**Locating a target mean nearest-neighbour distance for Ba2GeTe2Se2 (P2_1/m) by scanning the share of Te replaced by S**

At which share of Te replaced by S does Ba2GeTe2Se2 (P2_1/m) attain a mean nearest-neighbour distance of 2.73 Å, within 0.01 Å? MACE-MPA-0 calculations in MACE 0.3.16 address this. The accessible settings are limited to 0, 25, 50, 75 and 100 %.

We start at 75 % and obtain 2.58 Å. This is too low, and one run does not indicate the direction, so a second run at 100 % follows. It gives 2.55 Å. Reversing direction, we run at 50 % and obtain 2.63 Å. Still short of the target after a step in the right direction, the search continues at 25 %, yielding 2.67 Å. Since the previous step did not go far enough, 0 % is tried and returns 2.73 Å. Agreement with the target of 2.73 Å is within the tolerance, which concludes the search after five runs.

In order of execution, the calculations discussed above are as follows.

| share replaced (%) | mean nearest-neighbour distance (Å) |
|---|---|
| 75 | 2.58 |
| 100 | 2.55 |
| 50 | 2.63 |
| 25 | 2.67 |
| 0 | 2.73 |